The target is an elastic constant C33 of 148 GPa, within 5 GPa. The candidates are 10 crystals of four elements. Each run uses SevenNet-l3i5 in SevenNet on one candidate.

Previous calculations provide the mean nearest-neighbour distance of all candidates. The table below lists them.

```
candidate   structure  mean nearest-neighbour distance (Å)
NbGaPb2O6      P4/mmm                                2.143
SnPb2TeSe2      P-3m1                                3.107
SiSnPbC          P3m1                                2.225
Al4SeCN2        I-42m                                2.001
Sc3AlCu2O8       R-3m                                1.988
Nb2CoNiSi2       R-3m                                2.387
In4AsP2N          R3m                                2.439
LuSc2AlO6          R3                                2.002
HfNbCN           P3m1                                2.256
Ba3MgP2O       P4/mmm                                2.578
```

Within crystals of four elements, the elastic constant C33 is mostly lower where the mean nearest-neighbour distance is larger. This rule from earlier results directs the search.

Candidate 1 is SnPb2TeSe2, with an elastic constant C33 of 60 GPa.

The target is higher than this. A smaller mean nearest-neighbour distance is needed. Ba3MgP2O, with 2.578 Å, yields 104 GPa.

The straight line through the last two results points to a mean nearest-neighbour distance of about 2.049 Å. The next candidate is LuSc2AlO6, at 2.002 Å. Its value is 227 GPa.

The last two results define a straight line. It reaches the target at a mean nearest-neighbour distance of about 2.372 Å. Nb2CoNiSi2 is nearest among those left, at 2.387 Å, and it gives 211 GPa.

The result is too high. So the search turns to a larger mean nearest-neighbour distance. The choice is In4AsP2N, at 2.439 Å. Its result is 121 GPa.

This search found no crystal that meets the target of 148 GPa. After five runs, the expected mean nearest-neighbour distance lies between 2.387 Å and 2.439 Å. None of the candidates not yet tried has a value there. The closest result came from In4AsP2N, at 121 GPa.